**Strain along [100] under uniaxial stress needed for a given volume per atom in SiGe2Sn (Pmm2)**

At what strain along [100] under uniaxial stress is the volume per atom of SiGe2Sn (Pmm2) equal to 24.694 Å³, within 0.020 Å³? r2SCAN calculations in VASP give the answer. The search is limited to -2.4, -1.6, -0.8 and 0 %, as runs at other settings are not possible.

First run: −0.8 %, result 24.787 Å³. So far the result is too high. Because stretching a crystal usually gives it more volume, the search moves to −2.4 %, which gives 24.588 Å³. The last two results, joined by a straight line, hit the target at about −1.55 %. A run at −1.6 %, the nearest setting, gives 24.688 Å³. This is within the tolerance of the target, so the search ends.